## Crystals of three elements screened for a target density

Among 10 crystals of three elements, which one has a density of 3.514 g/cm³, within 0.200 g/cm³? To answer this, we calculate the density with PBE in VASP 6.6.1, one candidate after another. We already know the mean atomic mass of all candidates. It is listed below.

```
candidate          mean atomic mass (u)
Sc2TeO2 (I4/mmm)                     50
Be3CuO4 (Amm2)                       19
ScGaN2 (R-3m)                        36
HfGeO4 (P2_1/c)                      53
Co2AgSn (F-43m)                      86
Mn4Ni5Pt (P4/mmm)                    71
Zn4GeO5 (R3m)                        41
TaNi2Si (P4mm)                       82
LiAlF4 (R-3m)                        18
Rb2SeBr6 (I4/mmm)                    81
```

Among crystals of three elements, a higher mean atomic mass mostly goes with a higher density. We use this to guide the search.

A first calculation, for ScGaN2, gives a density of 5.562 g/cm³. The result lies above the target. We therefore turn to a crystal with a lower mean atomic mass: LiAlF4, at 18 u. Its value is 3.085 g/cm³. A straight line through the last two results puts the target at a mean atomic mass of about 21 u. Of the remaining candidates, Be3CuO4 comes nearest, at 19 u. It gives 3.783 g/cm³. This search closes without a result after three runs. Its guiding rule and the values found so far point to a mean atomic mass above 18 u and below 19 u. No candidate left untried lies in that window. The best approach was 3.783 g/cm³, for Be3CuO4.